The aim is to find the biaxial strain in its plane at which the film height of SiSnSe2S2 (single layer) reaches 2.89 Å, within 0.01 Å. This is determined with LDA calculations in SIESTA 5.4.2. Runs are available at 0, +1.5, +3 and +6 % and at no intermediate or further settings.

The first run, at 0 %, gives 2.96 Å. With the first run at the edge of the range giving too high a value, the search could only move in one direction. +1.5 % was therefore used next and gave 2.93 Å. A straight line through the last two runs reaches the target at about +3.5 %. The nearest available setting is +3 %, which gives 2.89 Å. This meets the target within the tolerance. The search stops here, with three runs made in total.